## Finding the biaxial strain in the (010) plane that gives TaAs2 (C2/m) the wanted density

For TaAs2 (C2/m), I'm looking for the biaxial strain in the (010) plane that gives a density of 10.04 g/cm³ ± 0.02 g/cm³, using PW91 in VASP 6.6.1. Calculations were possible at -0.8, 0, +0.8 and +1.6 %, and at no other settings.

Run 1 at 0 % comes out at 9.93 g/cm³.

The value so far is too low. Since stretching a crystal usually lowers its density, the next run goes to −0.8 %, which gives 10.04 g/cm³.

Close enough to the target of 10.04 g/cm³. Done after two runs.